The aim here is to find the biaxial strain in the (0001) plane at which PbS (P6_3mc) has a band gap of 0.513 eV, to within 0.009 eV, using r2SCAN-L in VASP 6.6.1. The structures used here come from a prior relaxation with r2SCAN+rVV10. Runs can be carried out at -2, -1, 0, +1 and +2 % but not in between or beyond these settings.

The first run, at -2 %, gives 0.795 eV. Next came 0 %, which gave 0.595 eV. It was chosen because the first run, made at the outermost setting, had produced a value that was too high, leaving only the settings on one side. A linear estimate through the two most recent results points to about +0.8 %. At +1 %, the nearest setting available, we get 0.530 eV. We are heading in the right direction but are not there yet. A run at +2 %, further along, gives 0.486 eV. The target of 0.513 eV falls in the gap between two neighbouring settings, +1 % and +2 %. Since neither result is within the tolerance, there is no setting to report. The best available is +1 %, which gives 0.530 eV, and a linear estimate between the two places the target at about +1.4 %.